We look among 14 crystals with the wurtzite structure for one with a minimum optical phonon frequency of 32 cm⁻¹, within 5 cm⁻¹. The minimum optical phonon frequency is calculated for one candidate at a time, with PET-MAD-S 1.6 in UPET 0.3.1.

The table lists the mean atomic mass of each candidate, which is already known.

\begin{tabular}{lr}
\hline
candidate & mean atomic mass (u) \\
\hline
MgSe & 51.64 \\
AlAs & 50.95 \\
AlP & 28.98 \\
BP & 20.89 \\
LiF & 12.97 \\
SiGe & 50.36 \\
HgSe & 139.78 \\
InAs & 94.87 \\
TaN & 97.48 \\
HgS & 116.33 \\
VN & 32.47 \\
LiI & 66.92 \\
CdTe & 120.00 \\
SiSn & 73.40 \\
\hline
\end{tabular}

The choice follows a trend from earlier results for crystals with the wurtzite structure: where the mean atomic mass is higher, the minimum optical phonon frequency is mostly lower.

We start with BP. It gives 229 cm⁻¹.

Since the value is too high, we try HgSe. Its mean atomic mass of 139.78 u is higher. The result is 25 cm⁻¹.

Since this is too low, a crystal with a lower mean atomic mass is taken next: CdTe, with a mean atomic mass of 120.00 u, which gives 30 cm⁻¹.

This crystal matches the target of 32 cm⁻¹. No further candidates are needed.